Out of 9 crystals of 5 elements, we want the one with an effective hole mass of 0.825 mₑ, within 0.070 mₑ. Candidates are calculated in turn with SCAN, using VASP. We used structures already relaxed with r2SCAN and did not relax them again.

Earlier calculations provide the minimum direct gap for every candidate, listed in the following table.

| candidate | structure | minimum direct gap (eV) |
|---|---|---|
| KBe2BCl2O3 | R32 | 6.3 |
| KBe2BBr2O3 | R32 | 5.4 |
| SnAs2H5CI3 | Amm2 | 1.4 |
| Cd2Ag4GeSnS8 | Pm | 0.8 |
| AlGaCu2Se2S2 | C2 | 1.3 |
| SnH5CI3N2 | Amm2 | 0.9 |
| AlGaCu2Te2Se2 | C2 | 0.7 |
| KBe2BH2O3 | R32 | 5.6 |
| SnP2H5CI3 | Amm2 | 1.5 |

In earlier results for crystals of 5 elements, the effective hole mass was mostly larger where the minimum direct gap was larger. This tells us which candidate to try next. The first candidate is KBe2BBr2O3, and its effective hole mass comes out as 1.562 mₑ. That is too high, so the next pick has a smaller minimum direct gap: SnP2H5CI3, at 1.5 eV. It gives 0.791 mₑ. That is close enough to 0.825 mₑ. This crystal is the answer, and the search took two runs.